Which of the crystals of space group Pm has the minimum direct gap we need

To find which of 11 crystals of space group Pm has a minimum direct gap within 0.1 eV of 1.5 eV, I calculated the candidates in turn with PBE, using CP2K. The atomic positions and cells were taken from a prior r2SCAN relaxation.

The table below gives the mean atomic mass of each candidate, known before the search.

| candidate | mean atomic mass (u) |
|---|---|
| Pb4Te2SeS | 149.38 |
| Ta2NbVO10 | 47.55 |
| Sn4Te2SeS | 105.13 |
| BaCaZrHfO6 | 54.31 |
| TaNb2VO10 | 41.26 |
| Ta3VO10 | 53.84 |
| AlIn2As3 | 80.23 |
| Si2GeSnO8 | 31.29 |
| Si2Ge3SnN8 | 36.06 |
| MgHg3S4 | 94.29 |
| YScGaN3 | 40.93 |

Earlier results for crystals of space group Pm show that those with a higher mean atomic mass mostly have a smaller minimum direct gap, so I used that to guide my choice.

The first candidate was Pb4Te2SeS. Its minimum direct gap is 0.3 eV.

Too low. Next I took Sn4Te2SeS, whose mean atomic mass is lower (105.13 u), and got 0.8 eV.

The last two points, on a straight line, suggest a mean atomic mass of about 43.18 u. Among those left, TaNb2VO10 is nearest with 41.26 u. It came out at 2.0 eV.

From a linear estimate based on the last two results, the target should be near a mean atomic mass of 67.87 u. The closest remaining candidate is AlIn2As3, at 80.23 u, which gave 0.3 eV.

A linear estimate from the two latest results gives a mean atomic mass near 52.72 u. I picked Ta3VO10, whose mean atomic mass of 53.84 u is closest, and found 1.5 eV.

So this one fits, and I did not need to look further.